Among 11 crystals of space group P1, we seek one with an effective electron mass of 0.45 mₑ to within 0.01 mₑ, calculating the effective electron mass with PBEsol in GPAW for one candidate at a time.

The candidates are listed below together with their band gap, as obtained in earlier calculations.

```
candidate     band gap (eV)
Ga2HgS4                 1.0
Mg3ZnCd4O8              0.7
CsAlSiO4                4.0
HfSiGe2N4O2             3.1
Mg4Te2SeS               1.8
MgZnCd2O4               0.5
AlGa3TeSeS2             1.3
Y2Sc2InN5               0.7
YScTa2O8                3.3
SiSnSe2S2               1.6
MgZnCd2Te2S2            1.2
```

For crystals of space group P1, earlier data suggest that the effective electron mass is mostly larger where the band gap is larger, which is used to direct the search.

The first candidate, AlGa3TeSeS2, gives an effective electron mass of 0.36 mₑ.

As this falls short of the target, a crystal with a larger band gap is chosen next: Mg4Te2SeS, with 1.8 eV, which gives 0.20 mₑ.

For Mg4Te2SeS, the value departed from the target rather than approaching it, which shows that the band gap is not the sole factor. Further candidates are considered. With the value too low, a larger band gap is sought, and HfSiGe2N4O2 (3.1 eV) is selected. It returns 0.44 mₑ.

Agreement with 0.45 mₑ is achieved within the tolerance, identifying this crystal as the one sought.